Which of 12 crystals of space group C2/m has a Young's modulus of 351 GPa, within 10 GPa? To answer this, the Young's modulus is computed with PET-OMAD-S+D3(BJ), using UPET, for one candidate at a time. The table below lists the mean nearest-neighbour distance of each candidate, taken from earlier calculations.

```
candidate,mean nearest-neighbour distance (Å)
Sc3Ga2N5,2.13
Y2Sc3GaN6,2.21
Y2Sc3InN6,2.24
Y2Sc3AlN6,2.18
ScGa2In3N6,2.17
Sb4Te3Se3,2.86
YSc2InN4,2.25
BiSbTeSe2,2.86
Mg2CdCl6,2.49
Cd3Bi2S2Cl8,2.59
CaMg2Cl6,2.50
YSc2N3,2.24
```

Among crystals of space group C2/m, a larger mean nearest-neighbour distance has mostly gone with a lower Young's modulus in earlier results, and the search makes use of this. The first candidate is YSc2InN4, whose Young's modulus comes out as 299 GPa. The result lies below the target, so the search turns to ScGa2In3N6, whose mean nearest-neighbour distance of 2.17 Å is smaller. Its calculated value is 266 GPa. Here the rule of thumb fails: ScGa2In3N6 moves the result away from the target. The mean nearest-neighbour distance alone cannot predict the outcome, so the search proceeds. Because the last result is too low, the search moves to a crystal with a smaller mean nearest-neighbour distance, namely Sc3Ga2N5 (2.13 Å). The result is 345 GPa. Since this result is within the tolerance of the target value, the search among the candidates is complete.